The lattice parameter a of Ba2TiSnO6 (Fm-3m) is to be brought to 7.9586 Å (tolerance 0.0060 Å) by varying the pressure. Each run uses PET-OMAD-S+D3(BJ) in UPET. Runs can be set up at 0, 3, 6 and 9 GPa. Intermediate settings are not possible.

Initial setting 0 GPa. Result: 8.0456 Å.

So far the value is too high. The next run uses 6 GPa, chosen because pressure usually shortens the lattice parameters. It gives 7.9569 Å.

The target was 7.9586 Å, and this result is within tolerance. Done.

Interpolation between runs puts exactly 7.9586 Å at about 5.89 GPa.